The target is a net spin moment per atom of 0.31 μB, with a tolerance of 0.07 μB. There are 13 films with (100) faces to choose from. Each net spin moment per atom comes from an r2SCAN calculation in the unnamed code. Geometries were taken from a PBEsol relaxation done beforehand. The table below lists the density of states near the Fermi level of each candidate. These values come from earlier calculations.

| candidate | crystal structure | film | DOS within 0.2 eV of the Fermi level (states/eV per atom) |
|---|---|---|---|
| Mn2Ni3Pd(100) | – | 8 Å, Mn at the surface | 0.7 |
| VO2(100) | – | 11 Å, O at the surface | 0.3 |
| CoNiCu(100) | I4mm | 3.7 Å | 1.0 |
| Th2Co3NiAs4(100) | – | 8 Å, Ni at the surface | 0.5 |
| Mn4AsP3(100) | – | 10 Å, As at the surface | 0.4 |
| Co3B(100) | Pnma | 7.6 Å | 0.8 |
| CoCu2(100) | C2/m | 18.4 Å | 0.6 |
| Mn2Fe2Co(100) | C2/m | 17.2 Å | 0.7 |
| VWO4(100) | Cmmm | 6.6 Å | 0.3 |
| NaMnP(100) | P4/nmm | 11.1 Å | 0.5 |
| Co3Ru3Si3Ge2Sn(100) | – | 14 Å, Sn at the surface | 0.4 |
| Ti2Nb2SO7(100) | – | 13 Å, S at the surface | 0.4 |
| Mg3Fe3Br2F10(100) | – | 10 Å, Br at the surface | 0.4 |

For films with (100) faces, earlier data link density of states near the Fermi level and net spin moment per atom. A higher density of states near the Fermi level mostly comes with a larger net spin moment per atom. The search follows this link. The first candidate is Mn4AsP3(100). Its net spin moment per atom comes out as 1.15 μB. The last result is too high. A lower density of states near the Fermi level should help, so VO2(100) (0.3 states/eV per atom) is calculated. It gives 0.33 μB. This crystal meets the target. No further candidates were checked.